Selection of a crystal with a given maximum zone-centre phonon frequency without LO shift from crystals of space group P6_3/mmc

This search determines which of 16 crystals of space group P6_3/mmc reaches a maximum zone-centre phonon frequency without LO shift of 417.8 cm⁻¹ within 20.0 cm⁻¹. The maximum zone-centre phonon frequency without LO shift is obtained with SevenNet-0 in SevenNet 0.13.0, for one candidate per run. For each candidate, the mean nearest-neighbour distance from earlier calculations is as follows.

\begin{tabular}{lr}
\hline
candidate & mean nearest-neighbour distance (Å) \\
\hline
ScAlCd4O7 & 2.10 \\
Na3P & 2.91 \\
KLiS2 & 2.51 \\
LaCuO2 & 1.97 \\
Zn2In2O5 & 2.04 \\
In3Co & 2.66 \\
Ti2Mo2SiC3 & 2.19 \\
Nb3Al3C5 & 2.08 \\
Sc2Zn2O5 & 2.02 \\
AlInTe3 & 2.81 \\
CuInS2 & 2.27 \\
TiNi2Sb & 2.51 \\
ScInSe3 & 2.69 \\
TiHI & 2.10 \\
Zr2TeC & 2.53 \\
Zr2SeC & 2.47 \\
\hline
\end{tabular}

The choice is guided by earlier results for crystals of space group P6_3/mmc: in these, the maximum zone-centre phonon frequency without LO shift is mostly lower where the mean nearest-neighbour distance is larger.

The search begins with Ti2Mo2SiC3, which gives 583.0 cm⁻¹.

Above target. Selecting a larger mean nearest-neighbour distance: CuInS2, mean nearest-neighbour distance 2.27 Å, result 406.4 cm⁻¹.

The result agrees with the target of 417.8 cm⁻¹ within the tolerance. This crystal is therefore the one sought, found after two runs.